The task in this exercise is to find the share of Te replaced by S that brings the density of ZnTe (wurtzite) to 4.4 g/cm³, to within 0.1 g/cm³, using Stillinger-Weber as implemented in LAMMPS. Calculations are available only at the following settings: 0, 16.7, 66.7, 83.3 and 100 %.

A first calculation at 66.7 % returns 4.7 g/cm³. Because the result is too high and one run gives no direction, we add a run at 16.7 %, which yields 5.5 g/cm³. The linear estimate from the last two runs is about 85 %. Taking the nearest setting, 83.3 %, we find 4.4 g/cm³. Here the result meets the target within the tolerance, and the search is complete after three runs.